I wanted to find the share of Ti replaced by W at which the mean nearest-neighbour distance of Ti3VO8 (Cm) reaches 1.865 Å, within 0.003 Å, using PBEsol calculations in the unnamed plane-wave code. I can only run calculations at the following settings: 0, 33.3, 66.7 and 100 %.

At 100 %, the first result was 1.904 Å. Because the first result was too high at the extreme setting, only one side of the range is left to search. I took 33.3 % next and obtained 1.864 Å.

The result lies within the tolerance of the target, so no further runs are needed. Interpolating between the runs, exactly 1.865 Å would be reached at about 35.0 %.